r2SCAN+D4 calculations in VASP are used to find at which biaxial strain in the (0001) plane the minimum direct gap of ZnSiN2 (R3m) equals 1.256 eV, within 0.010 eV. Calculations can be carried out only at the following settings: -1.5, -0.75, 0, +0.75 and +1.5 %.

A first run at +0.75 % yields 1.114 eV. To find the direction, a second run is made at 0 %, because the first value is too low. The result is 1.185 eV. Next, a linear estimate through the last two runs gives about −0.75 %, so the run is made at −0.75 %, the nearest available. It gives 1.252 eV. That result lies within the tolerance, so the search stops here after three runs.